## Looking through crystals of two elements for the required degree of spin polarisation near the Fermi level

The question is which of 11 crystals of two elements has a degree of spin polarisation near the Fermi level of 101.9 %, within 4.0 %. I answer it by calculating the candidates one after another with r2SCAN+rVV10 in VASP 6.6.1. For the structures I used geometries previously relaxed with r2SCAN.

The candidates are listed below with their known values of mean atomic mass.

```
candidate   structure  mean atomic mass (u)
Fe3Pt      Cu3Au type                    91
Co2As          P4/nmm                    64
CoNi2       CdI2 type                    59
CoNi3      Cu3Au type                    59
Co7Ir3           P3m1                    99
VO2          P4_2/mnm                    28
VAg3       Cu3Au type                    94
CoCu3      Cu3Au type                    62
VO2            rutile                    28
MnIr             Cmmm                   124
CoRu7           P-6m2                    96
```

I used a trend from earlier results for crystals of two elements. Those with a higher mean atomic mass mostly have a lower degree of spin polarisation near the Fermi level. The first calculation, for VAg3, gives 24.8 %. Since the result is too low, I moved to VO2 (P4_2/mnm), whose mean atomic mass is lower at 28 u. The result is 100.0 %. This crystal meets the target of 101.9 %, and I stopped the search here.